Looking for a product of resistivity and mean free path of 12.1 ×10⁻¹⁶ Ω m² within 0.6 ×10⁻¹⁶ Ω m² among 11 crystals that contain tungsten, calculating one candidate at a time with PBE in Quantum ESPRESSO.

From earlier calculations we already know the volume per atom for every candidate. Here they are:

```
candidate          volume per atom (Å³)
HfWCN (P3m1)                     11.336
WMo2 (Fmmm)                      15.884
AgW3 (Cu3Au type)                16.137
TiAlWMo (F-43m)                  15.733
WC (WC type)                     10.529
VWAsC (R3m)                      12.901
VWCN (R3m)                        9.899
NbW3 (Cu3Au type)                16.956
NbWCN (P3m1)                     10.784
InW3 (Fm-3m)                     17.154
InW (CsCl type)                  18.326
```

The choice is guided by earlier results for crystals that contain tungsten, where a larger volume per atom mostly came with a smaller product of resistivity and mean free path. InW3 goes first and gives 10.7 ×10⁻¹⁶ Ω m². Below target. Next is AgW3, with a smaller volume per atom (16.137 Å³). Result: 8.5 ×10⁻¹⁶ Ω m². Not what the rule of thumb predicted: AgW3 is further off. Volume per atom isn't everything here. On to the next. To raise the result, TiAlWMo is taken next, with a smaller volume per atom of 15.733 Å³. It gives 12.1 ×10⁻¹⁶ Ω m². So this crystal is the one the search was after. Done after three runs.